Selecting from crystals of space group P-43m that contain sulfur by minimum direct gap

Target: minimum direct gap of 2.03 eV ± 0.08 eV among 12 crystals of space group P-43m that contain sulfur. Candidates are calculated one by one with HSE06 in VASP 6.6.1. All geometries come from a prior relaxation with PBEsol. The mean atomic mass is already known for every candidate:

| candidate | mean atomic mass (u) |
|---|---|
| Cd4Se3S | 89.83 |
| Zn4SeS3 | 54.58 |
| NbCu3S4 | 51.47 |
| Zn4Se3S | 66.31 |
| TaCu3S4 | 62.48 |
| Cd4SeS3 | 78.10 |
| ZnCd3S4 | 66.36 |
| Hg4SeS3 | 122.19 |
| Mg4Se3S | 45.77 |
| Cu4SO | 50.37 |
| Na3TaS4 | 47.27 |
| TaAu3S4 | 112.51 |

The choice of candidates follows a trend seen earlier for crystals of space group P-43m that contain sulfur. Those with a higher mean atomic mass mostly have a smaller minimum direct gap. Zn4Se3S is calculated first and gives 2.67 eV. The result is too high. Moving to a higher mean atomic mass, Cd4Se3S at 89.83 u gives 1.70 eV. Drawing a straight line through the last two results gives about 81.83 u for the mean atomic mass. Of those left, Cd4SeS3 (78.10 u) is nearest: 1.99 eV. The result is close enough to 2.03 eV, and the search ends with this crystal.